At which biaxial strain in the (010) plane does the mean nearest-neighbour distance of Y2Zn4CoPb4 (Pmm2) come to 2.902 Å, within 0.002 Å? Calculations with PBE in VASP 6.6.1 are used to answer this. The available settings are limited to -1, 0, +1 and +2 %.

A first run at 0 % yields 2.890 Å.
The last result is too low. Given that stretching a crystal usually moves its atoms apart, the search moves to +1 %. This setting yields 2.903 Å.
The run at +1 % gives 2.903 Å, which meets the target of 2.902 Å after two runs.